Question: at what biaxial strain in the (11-20) plane is the minimum direct gap of AlIn3O6 (R3) equal to 1.74 eV, within 0.01 eV? Method: PBE calculations with VASP 6.6.1. Keep in mind that runs can be done at -2.4, -1.6, -0.8 and 0 % and nowhere in between.

The first run, at 0 %, gives 1.67 eV. The first result, taken at an end of the range, was too low. That leaves settings on one side only, so we go on with -1.6 %, which yields 1.74 eV. That is close enough to the target of 1.74 eV, and we are done after two runs.